Our aim is to find the biaxial strain in the (001) plane at which GeS2 (Ibam) has a band gap of 1.38 eV, within 0.01 eV. To this end we carry out a series of rVV10 calculations in the unnamed plane-wave code. The calculations, however, can be carried out only at -2.4, -1.2, 0, +1.2 and +2.4 %, so any answer has to come from among these settings.

Our first run is made at 0 % and returns 1.45 eV. This is too high, and a single run does not tell us which way to move, so we make a second run at +1.2 %. It gives 1.51 eV.

The straight line through the two most recent runs crosses the target at about -1.4 %. Taking the closest available setting, -1.2 %, we find 1.38 eV. The result therefore lies close enough to the target of 1.38 eV, and we stop after three runs.